At which number of layers does the electron affinity of HfSe2 (CdI2 type) reach 5.365 eV within 0.007 eV? Determined by calculations with LDA in GPAW 26.7.0. Of all settings, only 1, 2, 3 and 4 layers can be used for runs.

At 4 layers the value is 5.382 eV. 3 layers is tried next, as the first run, made at the outermost setting, came out too high and left settings on one side only. Result: 5.361 eV. The search is complete after two runs, as this result lies within tolerance.